To find out which thickness of a film with (001) faces gives ZrO2 (I4_1/amd) a minimum direct gap of 5.41 eV, within 0.02 eV, we carry out a series of HSE06@PBE calculations in GPAW. The crystal structures had been relaxed beforehand with PBEsol. Calculations are available only at the following settings: 5.3, 8, 10.7 and 13.3 Å.

We begin at 10.7 Å and obtain 5.31 eV. Since the result is too low and one point says nothing about the trend, we add a run at 8 Å. It gives 5.41 eV. This is close enough to 5.41 eV to end the search, which took two runs in total.